# Search among crystals that contain aluminium for a target effective hole mass

Among 8 crystals that contain aluminium, one with an effective hole mass of 0.30 mₑ, within 0.05 mₑ, was sought. Candidates were calculated one after another with LDA in SIESTA. The geometries came from an earlier relaxation with PBE+D3(BJ). Values of band gap for all candidates were available from earlier calculations and are tabulated below.

| candidate | band gap (eV) |
|---|---|
| AlGaIn2Se3S (P3m1) | 0.494 |
| ScAlTeSe2 (R3m) | 0.513 |
| Al7GaTe4Se4 (R3m) | 0.504 |
| Al4TeSe2S (P3m1) | 0.532 |
| AlAuSe2 (Pmn2_1) | 0.323 |
| ZnAl2SiO6 (P-3m1) | 0.611 |
| Al4Se3S (P3m1) | 1.070 |
| AlAuCl4 (C2/m) | 1.527 |

For crystals that contain aluminium, earlier results indicated that the effective hole mass was mostly larger when the band gap was larger. Candidates were picked on that basis.

1. For AlGaIn2Se3S, the first candidate, the result was 0.20 mₑ.
2. Since the value fell short of the target, ScAlTeSe2 was chosen for its larger band gap of 0.513 eV. Its result was 0.38 mₑ.
3. Above target, so the search moved to a smaller band gap: Al7GaTe4Se4 (0.504 eV) gave 0.29 mₑ.

With this result inside the tolerance, the crystal was identified and no further candidates were examined. The search used three runs.